For Si7GeSn2 (R3m), at which biaxial strain in the (0001) plane does the volume per atom come to 24.78 Å³ within 0.10 Å³? This is settled by rev-vdW-DF2 calculations in CP2K 2026.2. For reference, the available settings are -3, -1.5, 0, +1.5 and +3 %, and no others.

A first calculation at -1.5 % comes out at 23.08 Å³. Because stretching a crystal usually gives it more volume, and the current value is too low, 0 % is the setting to try next. It gives 23.64 Å³.

The last two runs, joined by a straight line, point to roughly +3.1 %. Running at +3 %, the nearest available, gives 24.81 Å³. This meets the target of 24.78 Å³ to within the tolerance, and the search ends.